At what biaxial strain in the (11-20) plane does the Fermi velocity of Ru (hcp) reach 6.83 ×10⁵ m/s, within 0.01 ×10⁵ m/s? Calculations with PBEsol in VASP answer this question. Only the settings -3.6, -2.4, -1.2 and 0 % can be computed.

We begin at −1.2 %. The result is 6.73 ×10⁵ m/s. This is too low. One run does not show which way to go, so a second run follows at 0 %. It gives 6.59 ×10⁵ m/s. A straight line through the last two runs reaches the target at about −2.1 %. The nearest available setting is −2.4 %, and it gives 6.83 ×10⁵ m/s. The result falls within the tolerance around the target. The search is complete after three runs.